SiC (wurtzite): electron affinity against thickness of a hydrogen-capped film with (10-10) faces

Exercise: at which thickness of a hydrogen-capped film with (10-10) faces does the electron affinity of SiC (wurtzite) reach 2.460 eV, within 0.030 eV? We answer this with PBEsol+D3 calculations in SIESTA. Consider only 5.3, 8, 10.7 and 13.3 Å, since runs at any other setting are not possible here.

The run at 10.7 Å returns 2.342 eV.

The result falls short of the target. With only one run the direction is unknown, so we calculate at 13.3 Å as well and obtain 2.461 eV.

This lies within the tolerance, and the search ends.